# Crystals of space group C2/c: search for a crystal with the required volume per atom

This record covers a search among 14 crystals of space group C2/c for a volume per atom of 16.5 Å³ within 0.7 Å³. The volume per atom of each candidate was calculated individually, using PBE in the unnamed plane-wave code.

For all candidates, the mean atomic mass was available beforehand, as listed below.

| candidate | mean atomic mass (u) |
|---|---|
| Mg5Se2 | 39.9 |
| MoS2 | 53.4 |
| Zr4TiC5 | 47.3 |
| I | 126.9 |
| Sn | 118.7 |
| CsCuS2 | 65.1 |
| As | 74.9 |
| Al | 27.0 |
| Ge | 72.6 |
| Ca5Ge2N6 | 33.1 |
| Si | 28.1 |
| NaH3 | 6.5 |
| Ga | 69.7 |
| TiTl2Te3 | 139.9 |

Among crystals of space group C2/c, earlier data showed mean atomic mass and volume per atom mostly rising together: a higher mean atomic mass usually meant a larger volume per atom. Candidates were picked accordingly.

CsCuS2 was calculated first. Its volume per atom came out at 27.6 Å³. Too high. The next candidate, Al, had a lower mean atomic mass (27.0 u) and gave 16.9 Å³. This crystal fulfilled the target, 16.5 Å³, and the search ended after two runs.